Which pressure gives Sc (hcp) a density of 3.78 g/cm³, within 0.07 g/cm³, is the question here, and calculations with PBEsol in the unnamed code settle it. We restrict the runs to -2, -1, 0, 0.9, 2.1, 4.5, 15, 22.5 and 30 GPa, and no intermediate settings are computed.

At 4.5 GPa, the first calculation yields 3.39 g/cm³. The current result is too low, and pressure raises the density. The next run therefore uses 30 GPa and yields 4.36 g/cm³. A linear estimate places the target at about 14.75 GPa. Taking the nearest available setting, 15 GPa, we obtain 3.83 g/cm³. The value now falls within the tolerance, which ends the search after three runs.